We search for the biaxial strain in the (001) plane that brings the in-plane stress of Mg2Zn5O7 (Cm) to −2.709 GPa, allowing 0.500 GPa, using SevenNet-0 in SevenNet. We can run the calculation at -2.4, -1.2, +1.2 and +2.4 %, but not at any other setting.

The search begins at +1.2 %, which gives 2.542 GPa.

The current result is too high, and more stretching needs more tensile stress. The search accordingly continues with −2.4 % and obtains −5.038 GPa.

Drawing a straight line through the last two points gives about −1.3 %. The nearest setting we can use, −1.2 %, yields −2.529 GPa.

The result is close enough to −2.709 GPa, and no further runs are needed.